Target: a substitution energy of 1.867 eV, within 0.200 eV, among 14 lead-doped crystals. Candidates are run one by one with r2SCAN in VASP 6.6.1. For each candidate, the change in volume per atom from earlier calculations is as follows.

| candidate | crystal structure | defect | change in volume (%) |
|---|---|---|---|
| AlIn3PN3 | P3m1 | Pb-doped, cell of 32 atoms | 1.58 |
| ZrGaCo2 | Heusler | Pb-doped, cell of 32 atoms | 2.24 |
| Hf2GaSb3 | P-4m2 | Pb-doped, cell of 24 atoms | 2.60 |
| AlCo | CsCl type | Pb-doped, cell of 32 atoms | 3.14 |
| InNi3Sn2 | P6/mmm | Pb-doped, cell of 36 atoms | 0.51 |
| In | bcc | Pb-doped, cell of 32 atoms | 0.80 |
| KNa2BN2 | I4/mmm | Pb-doped, cell of 30 atoms | 4.36 |
| Cu2HgSnS4 | I-42m | Pb-doped, cell of 32 atoms | 1.03 |
| Al4GaSb2As3 | Imm2 | Pb-doped, cell of 30 atoms | 2.69 |
| Al3BAs2P2 | P3m1 | Pb-doped, cell of 32 atoms | 5.23 |
| LuInAu2 | Heusler | Pb-doped, cell of 32 atoms | 0.83 |
| TiH2 | fluorite | Pb-doped, cell of 24 atoms | 9.20 |
| CdGeP2 | I-42d | Pb-doped, cell of 32 atoms | 2.39 |
| Ti3In | P6_3/mmc | Pb-doped, cell of 24 atoms | 0.39 |

The choice is guided by earlier results for lead-doped crystals: where the change in volume per atom is larger, the substitution energy is mostly higher as well.

Calculated first, Pb-doped ZrGaCo2 has a substitution energy of 1.459 eV. The result falls short, so the search moves to a larger change in volume per atom: Pb-doped Al4GaSb2As3 (2.69 %) yields 1.738 eV. This crystal is the one looked for, found after two runs.